**Biaxial strain in the (0001) plane as a handle on the minimum direct gap of MgBr2 (CdI2 type)**

Let's find, for MgBr2 (CdI2 type), the biaxial strain in the (0001) plane at which the minimum direct gap is 4.19 eV, allowing 0.01 eV either way. The calculations are done with WC in FLEUR. Just so it's clear where the structures come from, they had been relaxed with PBE+D3(BJ) beforehand, not with the method used for these values. Here the choice is fixed in advance: a run is possible at -1, -0.5, 0, +0.5 and +1 % and at no other setting.

First we try 0 %, which gives 4.26 eV. Too high, then. With a single point there's no telling which direction helps, so we try +0.5 % and get 4.19 eV. Close enough to 4.19 eV, and the search ends after two runs.